Which of 15 sheets that contain sulfur has a minimum direct gap of 0.726 eV, within 0.050 eV? We calculate the minimum direct gap for one candidate at a time, with rev-vdW-DF2 in VASP. For each candidate, earlier calculations provide the mean nearest-neighbour distance. We list these values below.

```
candidate                  form  mean nearest-neighbour distance (Å)
Sn3Se5S                2 layers                               2.6822
HfSn2Se5S          single layer                               2.6606
Mo2SeS3            single layer                               2.4267
ZrS2                   2 layers                               2.5658
HfPtSe2S2          single layer                               2.4802
CdSnSeS            single layer                               2.6152
ZrHfSn2S8          single layer                               2.5408
SnBiSbS4           single layer                               2.7834
W2TeSe2S           single layer                               2.5119
Ge5Sn3Se5S3        single layer                               2.5595
WTeS         parallel, S over W                               2.5336
ZrSnS4             single layer                               2.5656
Pb3SO6                 2 layers                               1.8826
Ga4TeSeS2              2 layers                               2.4474
BiSbTe2S               2 layers                               2.9044
```

Among sheets that contain sulfur, a larger mean nearest-neighbour distance mostly goes with a smaller minimum direct gap, as earlier results show. This guides our next pick.

We start with Mo2SeS3. The result is 1.668 eV.

This is too high. So we pick a crystal with a larger mean nearest-neighbour distance: Sn3Se5S, with 2.6822 Å. It gives 0.755 eV.

So this crystal is the one we want. The search ends.